Search over biaxial strain in the (001) plane for a chosen minimum direct gap of Al5Ga3N8 (Cm)

Aim of these runs: find the biaxial strain in the (001) plane at which the minimum direct gap of Al5Ga3N8 (Cm) comes to 3.31 eV within 0.01 eV. Method: PBEsol, program: VASP. I can only run the calculations at -1.5, -1, -0.5 and 0 %.

Run 1, at -0.5 %, gives 3.25 eV.

Too low. With a single run I cannot tell the direction, so I make a second run at -1.5 %, which gives 3.31 eV. Close enough to 3.31 eV. I stop the search after two runs.